Among 10 crystals of space group R3m, we look for a Debye temperature of 224 K, within 20 K. Calculations with PET-MAD-S 1.6 in UPET handle one candidate at a time.

The following table shows the mean nearest-neighbour distance of each candidate. These values come from earlier calculations.

```
candidate   mean nearest-neighbour distance (Å)
ScAl2InN4                                2.1337
Ti2Si3C5                                 1.9126
Si4Ge4PbC                                2.3004
ZrHf4CN4                                 2.2690
ZrMoCN                                   2.2101
InBSb2                                   2.4264
Mg5Se2S3                                 2.4806
Sc3AlInN5                                2.2006
MgZn3HgSe5                               2.4862
Al2In3P5                                 2.4383
```

The choice of candidates draws on a trend seen in crystals of space group R3m. There, a larger mean nearest-neighbour distance mostly goes with a lower Debye temperature.

1. The first candidate is InBSb2. Its Debye temperature comes out at 245 K.
2. This is above the target. A candidate with a larger mean nearest-neighbour distance should help, and Mg5Se2S3 has one, at 2.4806 Å. Its result is 319 K.
3. Against expectation, the result for Mg5Se2S3 drifts away from the target. So the mean nearest-neighbour distance is only part of the picture. The search carries on. Since the result is too high, I moved to MgZn3HgSe5, whose mean nearest-neighbour distance is larger at 2.4862 Å, and this gives 232 K.

This crystal matches 224 K closely enough. The search is over.